Selection of a crystal with a target band gap from crystals of space group P6_3mc

The question addressed here is which of 8 crystals of space group P6_3mc has a band gap of 0.426 eV, within 0.040 eV. The band gap is calculated with HSE06 in PySCF, one candidate at a time. The calculations were performed on structures relaxed beforehand with r2SCAN. The known mean atomic masses of the candidates are listed in the table below.

```
candidate,mean atomic mass (u)
ZnHgSe2,106
GeC,42
Cd2SeS,84
CdPbSe2,119
CsSnP,94
HgZnTe2,130
KSnP,63
ZnHgS2,83
```

In earlier results for crystals of space group P6_3mc, the mean atomic mass and the band gap mostly move in opposite directions: a higher mean atomic mass goes with a smaller band gap. This is used to select candidates. Starting with ZnHgS2, the calculation gives a band gap of 1.141 eV. Since the value is too high, a candidate with a higher mean atomic mass follows, namely ZnHgSe2 with 106 u. The calculation gives 0.421 eV. The search is complete, since this crystal meets the target, 0.426 eV.